## Choosing from crystals that contain molybdenum by maximum zone-centre phonon frequency without LO shift

The target is a maximum zone-centre phonon frequency without LO shift of 926.09 cm⁻¹, within 20.00 cm⁻¹, among 11 crystals that contain molybdenum. Each candidate's maximum zone-centre phonon frequency without LO shift is calculated in turn with PET-OMat-S in UPET 0.3.1. The mean nearest-neighbour distance for each candidate, from earlier calculations:

```
candidate          mean nearest-neighbour distance (Å)
VMoGe4 (Pmc2_1)                                  2.594
Hf2Ti2MoN5 (I4mm)                                2.154
Ta2WMoC4 (Amm2)                                  2.204
TaMoCN (Pmm2)                                    2.213
NbMoN2 (P-6)                                     2.066
Co3IrMo4 (Pmm2)                                  2.622
NiPtMo2 (Pmmm)                                   2.588
TiCo2Mo (Cmmm)                                   2.610
Zr2Fe8WMo (P3m1)                                 2.529
MoTe3O12 (Im-3m)                                 1.905
WMo2 (CdI2 type)                                 2.742
```

For crystals that contain molybdenum, earlier results show a lower maximum zone-centre phonon frequency without LO shift mostly in those with a larger mean nearest-neighbour distance. The search follows this.

The search begins with NiPtMo2, whose maximum zone-centre phonon frequency without LO shift is 223.68 cm⁻¹.

The result is below the target, so I took MoTe3O12, with a smaller mean nearest-neighbour distance of 1.905 Å. It gives 912.88 cm⁻¹.

This crystal is the one being sought, so the search ends after two runs.